## Adjustment of the biaxial strain in the (0001) plane to reach a chosen volume per atom for Ti3SiC2 (P6_3/mmc)

Target: a volume per atom of 12.39 Å³ for Ti3SiC2 (P6_3/mmc), within 0.03 Å³. The setting varied is biaxial strain in the (0001) plane, and each run is carried out with PBE in GPAW. No intermediate settings are available, as runs are limited to -1.6, -0.8, 0, +0.8 and +1.6 %.

Starting at -0.8 % gives a value of 11.96 Å³. Because stretching a crystal usually gives it more volume and the current value is too low, the workflow selects 0 % as the next setting. It returns 12.10 Å³. A linear estimate from the last two results puts the target at roughly +1.66 %, so the next run is at +1.6 %. It gives 12.37 Å³. This meets the target of 12.39 Å³ within the tolerance, which concludes the search.